# A search through crystals of space group R-3m for a specific Debye temperature

We have 13 crystals of space group R-3m and want the one whose Debye temperature is 754.0 K, give or take 20.0 K. Each candidate is calculated separately with PET-MAD-S 1.6 in UPET 0.3.1. Earlier calculations give the following volumes per atom for the candidates:

<table>
<tr><th>candidate</th><th>volume per atom (Å³)</th></tr>
<tr><td>Zr2Hf3N5</td><td>11.85</td></tr>
<tr><td>Hf2Mo2CN3</td><td>11.18</td></tr>
<tr><td>GeSnS2</td><td>22.28</td></tr>
<tr><td>Ba4CdHgSn2</td><td>37.70</td></tr>
<tr><td>TaVSi2</td><td>15.54</td></tr>
<tr><td>KSn2As2</td><td>28.14</td></tr>
<tr><td>CaPbF4</td><td>15.45</td></tr>
<tr><td>CsRbH2</td><td>29.29</td></tr>
<tr><td>CdPbTe2</td><td>31.45</td></tr>
<tr><td>InCuTe2</td><td>24.78</td></tr>
<tr><td>Hf2Ti3C5</td><td>11.15</td></tr>
<tr><td>Sr2NF</td><td>19.06</td></tr>
<tr><td>Zr2Ti2CN3</td><td>11.06</td></tr>
</table>

A rule of thumb from earlier work on crystals of space group R-3m: where the volume per atom is larger, the Debye temperature is mostly lower. This guides the choice here.

First up is TaVSi2, with a Debye temperature of 404.5 K.

That is too low, so the next candidate should have a smaller volume per atom: Zr2Ti2CN3, with 11.06 Å³. It gives 756.2 K.

So this crystal is the one, found after two runs.